This search looks for the share of S replaced by Se at which Sb4Te3S3 (Cm) has a density of 6.060 g/cm³, within 0.040 g/cm³. Each run uses PBE+D3(BJ) in the unnamed plane-wave code. Runs are available only at 0, 33.3, 66.7, 83.3 and 100 %.

Starting at 0 %, the calculation gives 5.753 g/cm³.

The starting setting was the most extreme one available. Its value fell short of the target. Settings on the far side do not exist, so the search moved the other way. With 66.7 %, the value is 6.145 g/cm³.

The runs at 0 % and 66.7 % lie on either side of the target. The next setting, 33.3 %, lies between them. The result is 5.946 g/cm³.

The search ends without a match. The target of 6.060 g/cm³ falls between the results for 33.3 % and 66.7 %. These are adjacent settings. Neither is within the tolerance. 66.7 % comes closest, at 6.145 g/cm³. Interpolating linearly gives about 52 %.